Volume per atom of Ge5C3 (P3m1) as a function of pressure

Target for Ge5C3 (P3m1): volume per atom of 12.60 Å³, tolerance 0.20 Å³. The setting varied is pressure. Calculations use r2SCAN in VASP. The grid of settings is fixed at 0, 4, 8 and 12 GPa, so every run has to use one of these.

Run 1: 0 GPa, result 15.62 Å³. As pressure lowers the volume per atom, a value that is too high calls for a step toward 8 GPa. That run gives 14.54 Å³. The step went the right way but too little. At 12 GPa the result is 12.59 Å³. This result is close enough to 12.60 Å³, and the search ends. For exactly 12.60 Å³, interpolation gives about 11.98 GPa.